## Search over biaxial strain in the (001) plane for a wanted strain normal to the plane of Ge3P2N2 (Pm)

At which biaxial strain in the (001) plane does the strain normal to the plane of Ge3P2N2 (Pm) reach -1.016 % within 0.200 %? Determined by calculations with SevenNet-0 in SevenNet. Only the settings -2, -1, +1 and +2 % are available for runs.

First run at -2 % gives 1.621 %. Current value: too high. Because a crystal that is stretched in a plane usually gets thinner across it, the search moves to -1 % and obtains 0.837 %.

The last two runs, joined by a straight line, put the target near +1.4 %. At +1 %, the closest setting available: -0.887 %. That matches -1.016 % within tolerance, and the search stops here, after three runs.